Which of 12 crystals of space group R3m has a basal-plane lattice thermal conductivity at 300 K of 33.7 W/(m K), within 2.0 W/(m K)? Runs with PET-OMat-S in UPET 0.3.1 test one candidate at a time. Known mean atomic mass of the candidates:

```json
[
  {"candidate": "Al2In3N5", "mean atomic mass (u)": 47},
  {"candidate": "ScInN2", "mean atomic mass (u)": 47},
  {"candidate": "Al4CdAs4Te", "mean atomic mass (u)": 65},
  {"candidate": "ZnAlInO4", "mean atomic mass (u)": 39},
  {"candidate": "Ga7As6P", "mean atomic mass (u)": 69},
  {"candidate": "In7As6P", "mean atomic mass (u)": 92},
  {"candidate": "GaBAs2", "mean atomic mass (u)": 58},
  {"candidate": "Al4Sb3P", "mean atomic mass (u)": 63},
  {"candidate": "In4SbAs2P", "mean atomic mass (u)": 95},
  {"candidate": "Al2In3Sb5", "mean atomic mass (u)": 101},
  {"candidate": "GaInN2", "mean atomic mass (u)": 53},
  {"candidate": "Al7As6P", "mean atomic mass (u)": 48}
]
```

The choice uses a trend seen before in crystals of space group R3m. Crystals of this kind with a higher mean atomic mass mostly have a lower basal-plane lattice thermal conductivity at 300 K. First candidate: Al2In3N5. Its basal-plane lattice thermal conductivity at 300 K comes out at 53.1 W/(m K). Above the target. Next candidate: Al4Sb3P, with a higher mean atomic mass of 63 u. Result: 20.2 W/(m K). A straight line through the last two results puts the target at a mean atomic mass of about 56 u. Of the candidates left, GaBAs2 comes nearest with 58 u, and it gives 32.6 W/(m K). This crystal is the one sought. The search ends.